Finding the biaxial strain in the (100) plane at which CoNiSiGe (P4mm) reaches a target mean nearest-neighbour distance

The question here is at which biaxial strain in the (100) plane the mean nearest-neighbour distance of CoNiSiGe (P4mm) reaches 2.306 Å, within 0.004 Å. Calculations with LDA in SIESTA 5.4.2 are used to answer it. Within this work, runs are possible at -3, -1.5, 0, +1.5 and +3 % and at no other settings.

The first run, at 0 %, gives 2.334 Å. It is known that stretching a crystal usually moves its atoms apart. With the present value too high, the next run therefore uses −1.5 %, which yields 2.307 Å. Since this result is close enough to the target of 2.306 Å, the search ends.